The biaxial strain in the (110) plane is sought at which TaCu3S4 (P-43m) has a mean nearest-neighbour distance of 2.3123 Å, with a tolerance of 0.0007 Å. Calculations with PBEsol in VASP decide the question. Runs can be performed at -3, -1.5, 0, +1.5 and +3 %, and at no other setting.

Starting at 0 %, the result is 2.3175 Å. The setting −3 % is chosen next, since the value so far is too high and stretching a crystal usually moves its atoms apart. The calculation at −3 % gives 2.3065 Å. From the last two runs a linear estimate gives about −1.4 %, so the next run is at −1.5 %, the nearest setting to it. It returns 2.3119 Å. At −1.5 %, with 2.3119 Å, the target of 2.3123 Å is met after three runs.